**Finding a chosen mean nearest-neighbour distance in one of the crystals that contain nickel**

Goal: find among 10 crystals that contain nickel one with a mean nearest-neighbour distance of 2.528 Å within 0.010 Å. Candidates are calculated one after another using MACE-MPA-0 in MACE 0.3.16. Each candidate's mean atomic mass is known in advance:

| candidate | mean atomic mass (u) |
|---|---|
| MnFeNi2 (C2/m) | 57 |
| NiPd2Si6 (Immm) | 49 |
| Y2NiSiS6 (P4/mmm) | 46 |
| Ti4Ni3IrSi4 (Pm) | 56 |
| Fe3Ni2Pt (Cmmm) | 80 |
| Ni3Ag3Sb2 (P4mm) | 93 |
| Mn2Fe3Ni4Pd (P4mm) | 62 |
| MnCo3Ni3Pt (P-4m2) | 75 |
| NiSb (rock salt) | 90 |
| FeNi (C2/m) | 57 |

For crystals that contain nickel, earlier results link mean atomic mass and mean nearest-neighbour distance. A higher mean atomic mass mostly means a larger mean nearest-neighbour distance. The next candidate is chosen on that basis.

First: Ti4Ni3IrSi4. Result: 2.418 Å. The result is below the target. Fe3Ni2Pt has a higher mean atomic mass (80 u) and is tried next. It gives 2.553 Å. Linear estimate: mean atomic mass about 76 u. Closest left: MnCo3Ni3Pt, at 75 u. Value: 2.526 Å. This crystal fits. The search is complete after three runs.